The density of crystals with the spinel structure that contain oxygen and the choice of a crystal

Among 9 crystals with the spinel structure that contain oxygen, one with a density of 7.167 g/cm³, within 0.100 g/cm³, is sought. Candidates are calculated one at a time with PET-OMat-S+D3(BJ) in UPET. The mean atomic mass of each candidate is already known and is listed below.

| candidate | mean atomic mass (u) |
|---|---|
| CaRh2O4 | 44 |
| ZnAl2O4 | 26 |
| MgRh2O4 | 42 |
| Mg2GeO4 | 26 |
| Mg2SiO4 | 20 |
| CoRh2O4 | 47 |
| CdRh2O4 | 55 |
| Mg2TiO4 | 23 |
| ZnRh2O4 | 48 |

Earlier results for crystals with the spinel structure that contain oxygen show that those with a higher mean atomic mass mostly have a higher density. The choice of candidate follows this rule.

For Mg2SiO4, the first candidate, the density comes out as 3.533 g/cm³. The result is too low, which points to a higher mean atomic mass. The next candidate is therefore ZnRh2O4, with a mean atomic mass of 48 u, and it gives 7.103 g/cm³. With this value inside the tolerance, the search is complete after two runs.